To find which of 9 crystals that contain silver has a net spin moment per atom of 0.94 μB within 0.04 μB, candidates are calculated one at a time with PBEsol in SIESTA. Structural relaxation was done beforehand with PBE, a different method from that of the calculations themselves.

Earlier calculations give the density of states near the Fermi level of each candidate, as listed below.

| candidate | structure | DOS within 0.2 eV of the Fermi level (states/eV per atom) |
|---|---|---|
| Cd3CoAgAu3 | P4mm | 0.56 |
| MgCoAgSb | Pmn2_1 | 0.60 |
| Fe2Ni3Ag3 | P4mm | 1.16 |
| Fe2Ag3Pd3 | P4mm | 1.30 |
| Fe2Co3Ag3 | P4mm | 0.80 |
| K2CoAgF6 | Fm-3m | 0.98 |
| AlCoAg | P3m1 | 0.80 |
| InCoAgSb | Pmn2_1 | 0.62 |
| VAg3 | Cu3Au type | 0.71 |

Among crystals that contain silver, a higher density of states near the Fermi level has mostly gone with a larger net spin moment per atom in earlier results, and the search uses this as a guide. For the first candidate, InCoAgSb, the result is 0.13 μB. The value falls short of the target. Next is K2CoAgF6, which has a higher density of states near the Fermi level (0.98 states/eV per atom), and it gives 0.32 μB. Since the value is too low, the search turns to a higher density of states near the Fermi level, choosing Fe2Ag3Pd3 (1.30 states/eV per atom). It gives 0.96 μB. Since the value is within the tolerance, this crystal is the answer, and no further crystals need to be checked.